**Biaxial strain in the (100) plane required for a target mean nearest-neighbour distance in Zn6Ni5Au (Pmmm)**

At which biaxial strain in the (100) plane does the mean nearest-neighbour distance of Zn6Ni5Au (Pmmm) come to 2.5021 Å, within 0.0005 Å? Calculations with PBEsol in the unnamed plane-wave code answer this. Only the settings 0, +1, +2 and +3 % can be used for the calculations.

We start at 0 %, which gives 2.5086 Å.

The starting setting sat at the edge of what is available, and the value it produced is too high. That leaves only settings on one side. Running +2 % next gives 2.5023 Å. The value falls within the tolerance of the target, which completes the search in two runs.